### Screening of crystals that contain gallium for a wanted band gap

Calculations with WC in SIESTA are made for one candidate at a time, to find which of 11 crystals that contain gallium has a band gap of 0.68 eV within 0.07 eV. The geometries were taken from an earlier relaxation with PBE.

Known values of the mean atomic mass are given for all candidates in the following table.

<table>
<tr><th>candidate</th><th>mean atomic mass (u)</th></tr>
<tr><td>ScGaCu2O4 (P-31m)</td><td>38.22</td></tr>
<tr><td>Al2GaInP4 (P-42m)</td><td>45.30</td></tr>
<tr><td>AlGaSe3 (Cc)</td><td>66.72</td></tr>
<tr><td>Ga4W (Immm)</td><td>92.55</td></tr>
<tr><td>Ga3PN2 (Cmc2_1)</td><td>44.69</td></tr>
<tr><td>AlGa5N6 (P31m)</td><td>38.30</td></tr>
<tr><td>Al6GaAs6P (Imm2)</td><td>50.87</td></tr>
<tr><td>Al2Ga2InP5 (Cm)</td><td>46.31</td></tr>
<tr><td>Ga3AlN4 (Cm)</td><td>36.52</td></tr>
<tr><td>GaBP2 (P3m1)</td><td>35.62</td></tr>
<tr><td>Al2Ga2AsP3 (Cm)</td><td>45.16</td></tr>
</table>

Among crystals that contain gallium, a smaller band gap is mostly seen where the mean atomic mass is higher, according to earlier results. This guides the selection.

1. The first candidate is Al6GaAs6P, for which a band gap of 1.35 eV is obtained.
2. Since the target has been exceeded, AlGaSe3 is chosen for its higher mean atomic mass of 66.72 u, and it gives 1.21 eV.
3. As the value is too high, Ga4W is calculated next, its mean atomic mass being higher at 92.55 u. The result is 0.00 eV.

The search was stopped after three runs. A mean atomic mass between 66.72 u and 92.55 u is indicated for the wanted crystal, but none of the remaining candidates lies in that interval. The nearest value, 1.21 eV, was found for AlGaSe3.